Adjusting the lattice parameter a of Li2O (antifluorite) by varying the share of Li replaced by K

The question here is which share of Li replaced by K gives Li2O (antifluorite) a lattice parameter a of 6.312 Å, to within 0.060 Å. Calculations with PBEsol, run in the unnamed code, are used to answer it. Calculations are available only at the following settings: 0, 12.5, 62.5, 87.5 and 100 %.

We begin at 62.5 %, which yields 5.916 Å.

The value lies below the target, and a single point does not tell the direction, so we try 0 % next and obtain 4.580 Å.

A linear estimate from the last two points puts the target near 81 %, so the run is made at 87.5 %, the closest setting available, and gives 6.193 Å.

Since the last step fell short, the search continues in the same direction to 100 %, which gives 6.335 Å.

That is within the tolerance, and no further run is needed.